## Target band gap of CdSbS2Cl (Pnma) reached through the share of Cd replaced by Hg

At which share of Cd replaced by Hg does the band gap of CdSbS2Cl (Pnma) come to 1.48 eV, within 0.01 eV? This is determined with PBE in GPAW. Calculations are available for 0, 25, 50, 75 and 100 % only.

Starting at 0 %, a value of 1.63 eV is obtained. The first run was made at the extreme setting and gave a value that is too high, so only settings on one side remain. The next run, at 50 %, gives 1.45 eV. The target lies between the results at 0 % and 50 %, so 25 %, which lies between them, is tried next. It gives 1.47 eV. The target of 1.48 eV is met within the tolerance, and the search is stopped. An interpolation between the runs gives about 23.4 % as the setting for exactly 1.48 eV.